## Matching a wanted formation energy among crystals that contain mercury

Which of 13 crystals that contain mercury has a formation energy of -0.922 eV/atom, within 0.040 eV/atom? We calculate the formation energy for one candidate at a time, with PBEsol in VASP 6.6.1. Earlier calculations give the mean nearest-neighbour distance of each candidate. The table lists them.

| candidate | structure | mean nearest-neighbour distance (Å) |
|---|---|---|
| BeHg3O4 | I-42m | 1.8834 |
| MgHg2Te2S | P3m1 | 2.6399 |
| MgCoHg2O4 | Cm | 2.0154 |
| ZnCd2HgSe3S | Pm | 2.4887 |
| Na2Li4HgPb | P4/mmm | 2.9787 |
| Au2HgSnSe4 | I-42m | 2.5846 |
| HgPb2S3 | Immm | 2.7906 |
| Cd2Hg2Te3S | Pm | 2.6780 |
| CdHg4S5 | R3m | 2.5433 |
| Zn3HgTe3S | Pmm2 | 2.5023 |
| MnHgTe2 | R3m | 2.7166 |
| MnHg3 | P4/mmm | 2.9904 |
| Mg2Zn3HgO6 | C2 | 1.9909 |

Among crystals that contain mercury, a larger mean nearest-neighbour distance mostly goes with a higher formation energy, according to earlier results. The search uses this to pick the next candidate.

1. The first candidate is MnHgTe2. Its formation energy comes out at -0.013 eV/atom.
2. That is too high. So the next crystal should have a smaller mean nearest-neighbour distance. We pick MgCoHg2O4, with 2.0154 Å. It gives -0.906 eV/atom.

This is the crystal the search was looking for.